## Matching a target volume per atom within crystals with the rock-salt structure

The search covers 14 crystals with the rock-salt structure for a volume per atom of 16.833 Å³, within 0.800 Å³. Each candidate is run separately with PBE in Quantum ESPRESSO.

Each candidate's mean atomic mass is known beforehand and listed below.

```
candidate  mean atomic mass (u)
SnTe                      123.2
ScSb                       83.4
ScP                        38.0
TiGe                       60.2
TaB                        95.9
ScN                        29.5
ScBi                      127.0
MgTe                       76.0
ZnS                        48.7
AlAs                       51.0
YO                         52.5
PbTe                      167.4
ScAs                       59.9
ZrN                        52.6
```

Earlier results for crystals with the rock-salt structure show that a higher mean atomic mass mostly goes with a larger volume per atom, which guides the choice.

1. The search starts with PbTe, which gives 35.331 Å³.
2. This is too high. The next candidate should have a lower mean atomic mass. MgTe, at 76.0 u, gives 26.674 Å³.
3. The result is too high. Next comes ScN, whose mean atomic mass is lower (29.5 u). It gives 11.475 Å³.
4. From the last two results, a straight line points to a mean atomic mass near 45.9 u. ZnS is nearest among those left, with 48.7 u, and gives 16.583 Å³.

This crystal is the one the search was looking for.